**Mean nearest-neighbour distance among crystals of space group R3m**

Search across 12 crystals of space group R3m. Target mean nearest-neighbour distance: 2.59 Å ± 0.03 Å. Each candidate is run with PBE in GPAW. Mean atomic mass, already available, per candidate:

| candidate | mean atomic mass (u) |
|---|---|
| In2Cu | 97.73 |
| ZnSnN2 | 53.03 |
| LiBSe2 | 43.92 |
| Y2ZnP2Br2 | 66.42 |
| AgBS2 | 45.70 |
| Al2SbAs | 62.66 |
| Al2BiAs | 84.47 |
| Hg2TeSe | 151.94 |
| Ga2CS | 45.88 |
| GeSb7 | 115.62 |
| AlGaBiSb | 106.86 |
| SrSnO2 | 59.58 |

Earlier results on crystals of space group R3m show a trend: where mean atomic mass is higher, mean nearest-neighbour distance is mostly larger. Candidates are chosen with this in mind. Run 1, Al2SbAs: 2.54 Å. Result too low. Next candidate Y2ZnP2Br2, mean atomic mass 66.42 u, higher than before. Result 2.57 Å. This crystal meets the target within tolerance. The search stops here.